This search looks for a mean nearest-neighbour distance of 2.67 Å, within 0.04 Å, among 16 crystals of three elements. Each candidate is calculated in turn with PBEsol in Quantum ESPRESSO.

We list the candidates together with their known mean atomic masses.

| candidate | structure | mean atomic mass (u) |
|---|---|---|
| Ga2BP3 | I-4m2 | 40.53 |
| HgPt2S3 | P-3m1 | 114.49 |
| InCo3O6 | R3 | 38.76 |
| MgCd3Ag4 | Im-3m | 99.13 |
| Mn3SnN | Pm-3m | 59.51 |
| TiGaN2 | P4/mmm | 36.40 |
| MnFeAs | P4/nmm | 61.90 |
| Al2NiCu | P4/mmm | 44.05 |
| Cd2NF | R-3m | 64.46 |
| Si3CO8 | P-4 | 18.69 |
| CdSiAs2 | I-42d | 72.58 |
| MnHgTe2 | P-4m2 | 127.68 |
| LiScTe2 | R3m | 76.77 |
| MgInAg2 | Heusler | 88.72 |
| Sr2PH | P3m1 | 51.81 |
| YTaO4 | I4_1/amd | 55.64 |

The choice of candidates follows a trend in earlier results for crystals of three elements. There, a higher mean atomic mass mostly comes with a larger mean nearest-neighbour distance.

We start with MnFeAs, which gives 2.37 Å.

This falls short of the target. The next candidate has a higher mean atomic mass. We choose MgInAg2, with 88.72 u, which yields 2.87 Å.

A straight line through the last two results puts the target at a mean atomic mass of about 77.99 u. Among the remaining candidates, LiScTe2 comes nearest, at 76.77 u. It gives 2.70 Å.

This crystal is therefore the one sought, and the search ends.